Biaxial strain in the (010) plane needed for a target density in SnSiO4 (Cmmm)

Target: a density of 5.850 g/cm³ for SnSiO4 (Cmmm), within 0.010 g/cm³. Setting varied: biaxial strain in the (010) plane. Method: SevenNet-l3i5 in SevenNet 0.13.0. Values are available at -1, -0.5, 0, +0.5 and +1 %. Other settings have no entries.

First run: at 0 %, 5.750 g/cm³. So far the result is too low. We know that stretching a crystal usually lowers its density. This points to -0.5 %, which gives 5.802 g/cm³.

A linear estimate from the last two runs gives about -0.96 %. We run at the nearest setting, -1 %, and get 5.855 g/cm³. This matches the target of 5.850 g/cm³ within the tolerance. The search stops after three runs.